At what strain along [0001] under uniaxial stress does CoNiSi4 (R-3m) have a density of 4.895 g/cm³, to within 0.006 g/cm³? I find out with calculations in VASP, using PBE. Calculations can be done at 0, +1.5, +3 and +4.5 % and at no other settings.

I start at +4.5 % and obtain 4.787 g/cm³. I next try +1.5 %, because the current value is too low and stretching a crystal usually lowers its density. The run gives 4.859 g/cm³. A linear estimate from the last two runs puts the target near 0.0 %. I run at 0 %, the closest available setting, and get 4.899 g/cm³. This is within the tolerance, so I stop here.